The aim of this search is the strain along [001] under uniaxial stress that brings the volume per atom of Na3Ag2Cl5 (C2/m) to 22.674 Å³ within 0.008 Å³. All runs use PET-OMat-S in UPET. I can only run calculations at the following settings: -0.75, 0, +0.75 and +1.5 %.

My first calculation was at +1.5 %. The result is 22.781 Å³.
The value so far was too high. Since stretching a crystal usually gives it more volume, I moved to 0 %, on the side this points to, and obtained 22.669 Å³.
Since this is within the tolerance, no further runs were needed.
The runs, interpolated, give about +0.067 % as the setting for exactly 22.674 Å³.